The aim is to identify which of 9 crystals of four elements has a minimum direct gap of 1.4 eV, within 0.2 eV. The minimum direct gap is calculated for one candidate at a time with WC in GPAW. These calculations start from structures relaxed with a different method, r2SCAN. For guidance, the mean atomic mass of every candidate, known in advance, is tabulated below.

```
candidate           mean atomic mass (u)
Sc2AlIn3N6 (Amm2)                   45.4
BaCaZr2O6 (I-42m)                   45.6
Mg5PbSe3S3 (Cm)                     55.2
NaLiSn4Cl10 (I422)                  53.7
ScNbPb2O6 (P4/mmm)                  64.8
Ba2MgB2O6 (R-3m)                    37.9
CsPH2O4 (P2_1/m)                    28.7
Ga2InAsP2 (I-4m2)                   65.2
Mg3Zn3Cd2O8 (Cm)                    38.9
```

The choice of candidates is guided by earlier results for crystals of four elements, in which a higher mean atomic mass mostly goes with a smaller minimum direct gap.

A first calculation for Ga2InAsP2 gave a minimum direct gap of 0.7 eV. Being below the target, the result points to a lower mean atomic mass. For ScNbPb2O6 (mean atomic mass 64.8 u), the calculation gave 1.4 eV. This crystal reproduces 1.4 eV within the tolerance and is therefore the one that was looked for.